**Tuning the band gap of Rb2CdCl4 (I4/mmm) by share of Cl replaced by I**

At what share of Cl replaced by I does Rb2CdCl4 (I4/mmm) attain a band gap of 2.96 eV, to within 0.10 eV? Calculations with B3LYP in VASP are used to answer this. Prior to these calculations, all structures were relaxed with PBEsol. Calculations are available only at the following settings: 0, 25, 50, 75 and 100 %.

Starting at 25 %, one obtains 3.91 eV. This is above the target, and a single run does not show in which direction to move. A second run is therefore made at 0 %, giving 4.90 eV. The last two results, joined by a straight line, point to about 49 %. Calculation at the nearest available setting, 50 %, returns 3.78 eV.

According to a linear estimate based on the last two runs, the target should be met at about 87 %. At 75 %, the nearest setting that can be used, the result is 3.24 eV. The direction of the last step was correct, but its size was insufficient. At 100 %, further along, the result is 2.91 eV. The target of 2.96 eV is thereby met within the tolerance, and the search stops here.